At which share of Se replaced by S does the density of VTl3Se4 (I-43m) come to 7.06 g/cm³, within 0.04 g/cm³? The following runs with PBEsol in Quantum ESPRESSO 7.5 settle this. The workflow can run calculations only at 0, 25, 50, 75 and 100 %.

The search begins with a run at 50 %, which gives 6.86 g/cm³. This is below the target, and one run does not show which way to go, so a second run is made at 100 %. It gives 6.41 g/cm³. Fitting a straight line to the last two runs places the target at about 28 %. We take 25 %, the nearest available setting, which yields 7.06 g/cm³. That is close enough to 7.06 g/cm³ to fall within the tolerance, and the search stops after three runs.